For Bi2Te2Se (single layer), the biaxial strain in its plane giving an electron affinity of 4.340 eV within 0.020 eV is sought through PBE+D3 calculations in CP2K. The accessible settings are limited to -0.75, 0, +0.75 and +1.5 %.

The first run, at 0 %, gives 4.452 eV.

The value exceeds the target. Since a single run gives no direction, we try −0.75 % next, obtaining 4.331 eV.

This value is within the tolerance, and the search stops here after two runs.

An interpolation between the runs places the exact value of 4.340 eV near −0.694 %.